At which biaxial strain in the (0001) plane does the maximum atomic spin moment of ScFe2 (P6_3/mmc) reach 1.33 μB, within 0.01 μB? Calculations with LDA in VASP 6.6.1 are used to find it. The structures used here come from an earlier relaxation with PBEsol. Calculations are limited to -1, 0, +1 and +2 %.

The first run, at 0 %, gives 1.22 μB. Since one run cannot show the direction, and the value is below the target, the next run is at +1 %. It yields 1.28 μB. A linear estimate from the last two runs puts the target near +1.8 %. The next run is at +2 %, the closest setting available, and gives 1.33 μB. This matches the target within tolerance. Three runs in total.